The aim is to find, among 13 crystals of four elements, a crystal whose mean nearest-neighbour distance is 2.196 Å within 0.030 Å. Each candidate is calculated in turn with r2SCAN in VASP.

The mean atomic mass of each candidate is already known:

\begin{tabular}{lr}
\hline
candidate & mean atomic mass (u) \\
\hline
Sc3Ga3WO12 (R3) & 37.9 \\
Ba3ZrTi2Se9 (P4mm) & 87.3 \\
Sr2NbAlO6 (Fm-3m) & 39.1 \\
CaTiPd4P4 (C2/m) & 63.8 \\
ZnIn2SnSb4 (Amm2) & 112.6 \\
ZnH8Br2N4 (C2/m) & 19.3 \\
YSc3Al2N6 (Pm) & 30.1 \\
Be4CdSe2S3 (R3m) & 40.3 \\
ZnIn4As4S (R3m) & 85.6 \\
BaSrHf2O6 (Cmmm) & 67.8 \\
WPb2TeO8 (I-4) & 71.2 \\
BaCaTi2O6 (Amm2) & 36.9 \\
Al2Ga3InAs6 (P3m1) & 69.0 \\
\hline
\end{tabular}

Earlier results for crystals of four elements link mean atomic mass and mean nearest-neighbour distance: where the mean atomic mass is higher, the mean nearest-neighbour distance is mostly larger. This rule guides the search.

The first calculation, for Sc3Ga3WO12, gives 1.933 Å. The value falls short, so the next candidate has a higher mean atomic mass: CaTiPd4P4 (63.8 u), giving 2.346 Å. That is too high, so a crystal with a lower mean atomic mass comes next: Be4CdSe2S3, with 40.3 u. It gives 2.186 Å. It is therefore the crystal that was sought, and no further candidates need checking.